## Mn2Pd5Pt (P4/mmm): the biaxial strain in the (110) plane required for a given volume per atom

Calculations with PET-OMat-S in UPET 0.3.1 were used to find the biaxial strain in the (110) plane at which Mn2Pd5Pt (P4/mmm) has a volume per atom of 15.197 Å³, within 0.030 Å³. Calculations are restricted to the settings -1.6, -0.8, 0, +0.8 and +1.6 %, and no others can be run.

At 0 %, the first run gave 15.056 Å³.

It is known that stretching a crystal usually gives it more volume. With the current value too low, the search was therefore moved to +0.8 %, where 15.200 Å³ was found.

The target of 15.197 Å³ is met within the tolerance, so no further runs were needed.

By interpolation between the runs, exactly 15.197 Å³ would be reached at about +0.783 %.